# A search over the biaxial strain in its plane for a target band gap in AuCl (single layer)

Here I looked for the biaxial strain in its plane that gives AuCl (single layer) a band gap of 2.40 eV, allowing a deviation of 0.01 eV. All runs used PBE in VASP. Since the calculations can only be done at -1, -0.5, 0, +0.5 and +1 %, the question really comes down to which of these settings gets closest.

Starting at 0 %, the value is 2.38 eV. That lies below the target, and from one run there is no way to know the right direction. So I checked −1 %, and it gives 2.34 eV. The last two points, joined by a straight line, hit the target at about +0.50 %. The nearest setting to that is +0.5 %, which comes out at 2.40 eV. That is close enough to 2.40 eV, so no further runs were needed.